## Finding a target formation energy among crystals that contain aluminium

The question was which of 11 crystals that contain aluminium had a formation energy of −2.275 eV/atom, within 0.090 eV/atom. It was answered by PBEsol calculations in VASP, one candidate after another. The table below lists the volume per atom of the candidates, taken from earlier calculations.

```
candidate   structure  volume per atom (Å³)
V6AlGe           Pm-3                 13.22
AlIn3Bi2P2        R3m                 29.75
AlGaIn3Sb5        R3m                 32.34
AlAg2BSe4         I-4                 21.32
Al8NiCuIr2       C222                 14.90
Mn2AlAgO4       I-42m                 12.69
YSc2AlO6       P4/mmm                 12.63
Zn2Al2O5     P6_3/mmc                 10.23
Al3InAs2P2         C2                 22.77
Al6Au5Pd         C2/m                 16.25
Al4AsP3         P-4m2                 21.06
```

Among crystals that contain aluminium, a larger volume per atom mostly went with a higher formation energy in earlier results, and the search made use of this. The first candidate was Al8NiCuIr2, with a formation energy of −0.495 eV/atom. Being too high, this pointed to a crystal with a smaller volume per atom. The choice was Zn2Al2O5, with 10.23 Å³, and it gave −2.326 eV/atom. The search ended here, since this crystal was the one being looked for.